**A target bulk modulus among crystals of three elements**

The task is to pick, from 13 crystals of three elements, one with a bulk modulus of 78.06 GPa, allowing 7.00 GPa either way. The bulk modulus of each candidate is calculated with PET-OMAD-S in UPET, one at a time.

The table below lists the volume per atom for each candidate, taken from earlier calculations.

| candidate | volume per atom (Å³) |
|---|---|
| CdZnS2 (P-4m2) | 21.839 |
| TiNbC2 (I4_1/amd) | 10.474 |
| Mg3CdTe4 (Cm) | 33.567 |
| Zn3MoN4 (Pmc2_1) | 12.334 |
| ZnSiP2 (I-42d) | 18.719 |
| MgGeO2 (R-3m) | 11.218 |
| ScCuAs2 (P4/nmm) | 16.357 |
| GaAgTe2 (I-42d) | 30.003 |
| GaInAs2 (R3m) | 25.518 |
| Si3GeC2 (P3m1) | 12.977 |
| YAu2Sn (Heusler) | 20.759 |
| Hg5Te3Se2 (R3m) | 32.301 |
| HfZnN2 (I4_1/amd) | 11.039 |

Our choice was guided by earlier results for crystals of three elements, which show that those with a larger volume per atom mostly have a lower bulk modulus.

Our first choice is GaAgTe2, with a calculated bulk modulus of 45.96 GPa. This is too low, so we next take a crystal with a smaller volume per atom: GaInAs2, whose volume per atom is 25.518 Å³. It gives 57.36 GPa. A linear estimate from the last two results points to a volume per atom of roughly 17.374 Å³. Among the crystals not yet calculated, ScCuAs2 is nearest at 16.357 Å³, and we obtain 99.24 GPa. A straight line through the last two results puts the target at a volume per atom of about 20.990 Å³. Of the candidates left, YAu2Sn comes nearest, with 20.759 Å³, and it gives 95.89 GPa. The result is above the target. Following the rule of thumb, we turn to a larger volume per atom and try CdZnS2 (21.839 Å³), which gives 67.38 GPa. At this point the search comes to an end. The rule and the results so far call for a volume per atom between 20.759 Å³ and 21.839 Å³, but every candidate still untried lies outside that range. The closest value obtained was 67.38 GPa, for CdZnS2.